For SiGe (R-3m), we look for the strain along [11-20] under uniaxial stress at which the mean nearest-neighbour distance comes to 2.3976 Å, within 0.0002 Å. Each run is a calculation with PBE in GPAW. Calculations are available only at the following settings: -2, -1, 0, +1 and +2 %.

A first run at +2 % yields 2.3981 Å. The value so far is too high. Since stretching a crystal usually moves its atoms apart, the next setting should lie on the side this indicates, so we try 0 %. It gives 2.3971 Å. A straight line through the last two runs reaches the target at about +1.0 %. The nearest available setting is +1 %, which gives 2.3976 Å. That is close enough to 2.3976 Å, and the search stops after three runs.

The table below lists all of these runs in the order in which they were made.

```
strain (%)  mean nearest-neighbour distance (Å)
2                                        2.3981
0                                        2.3971
1                                        2.3976
```